We want the volume per atom of SiGeO4 (P-6m2) to be 17.776 Å³, give or take 0.050 Å³. The setting we change is the pressure. Each run is an r2SCAN calculation in the unnamed code. Pick from 0, 2, 4 and 8 GPa. Those are the only settings we can run.

We start at 0 GPa. The result is 18.701 Å³. The last value was too high. Since pressure lowers the volume per atom, the right move is toward 2 GPa. The result there is 18.443 Å³. From the last two runs, a linear estimate puts the target at about 7.2 GPa. We take 8 GPa, the closest available. It gives 17.763 Å³. That falls within the tolerance. We are done after three runs.

Here are all the runs from above, in the order in which they were done.

```
pressure (GPa)  volume per atom (Å³)
0                             18.701
2                             18.443
8                             17.763
```